## Finding the share of Mg replaced by Sr that sets the mean nearest-neighbour distance of MgSe (rock salt)

For MgSe (rock salt), the share of Mg replaced by Sr is adjusted until the mean nearest-neighbour distance comes to 2.8509 Å, within 0.0200 Å. The mean nearest-neighbour distance is calculated with PBEsol in VASP. Runs are available only at 0, 25, 50, 75 and 100 %.

The first run, at 100 %, gives 3.1021 Å. The starting setting was the most extreme one available. Its value exceeded the target. Settings on the far side do not exist, so the search moved the other way. With 50 %, the value is 2.9515 Å. The last two runs, joined by a straight line, point to about 17 %. The next run is at 25 %, the nearest setting. It gives 2.8516 Å. This value lies close enough to the target of 2.8509 Å. The search is complete.